**Target mean nearest-neighbour distance: a search over crystals of space group R3m that contain nitrogen**

Target: a mean nearest-neighbour distance of 2.21 Å, within 0.01 Å, among 10 crystals of space group R3m that contain nitrogen. Candidates are computed one by one using PET-MAD-S 1.6 in UPET 0.3.1. Known values of the mean atomic mass for the candidates:

| candidate | mean atomic mass (u) |
|---|---|
| ScTiCN | 30 |
| Al2In2BN5 | 36 |
| YAlGa2N4 | 39 |
| HfTiBN | 63 |
| HfNb4C2N3 | 62 |
| HfVSiN | 68 |
| Al3In2P4N | 45 |
| YScIn2N4 | 52 |
| HfNb2V2N5 | 54 |
| Tl3Se3N | 123 |

Earlier results show that, for crystals of space group R3m that contain nitrogen, the mean nearest-neighbour distance is mostly larger when the mean atomic mass is higher. This guides which candidate comes next.

The first candidate is HfTiBN, with a mean nearest-neighbour distance of 2.24 Å. Too high. Next is HfNb4C2N3, with the lower mean atomic mass of 62 u, giving 2.21 Å. This lies close enough to the target of 2.21 Å, which makes this crystal the answer.